Our question is simple to state: what biaxial strain in the (111) plane brings the minimum direct gap of CsSnI3 (cubic perovskite) to 0.229 eV, to within 0.006 eV? Calculations with r2SCAN in VASP will tell us. The geometry of each crystal comes from an earlier relaxation with PBEsol, a separate method. Runs are available at -2.4, -1.6, -0.8 and 0 % and at no other settings.

The first run, at −2.4 %, gives 0.183 eV. The value from the first run, made at the end of the range, is too low. The remaining settings all lie on one side, so −0.8 % comes next. It yields 0.267 eV. Drawing a straight line through the last two results, we expect the target near −1.52 %. We run at −1.6 %, the closest setting we can use, and get 0.228 eV. That is within the tolerance, and no further runs are needed.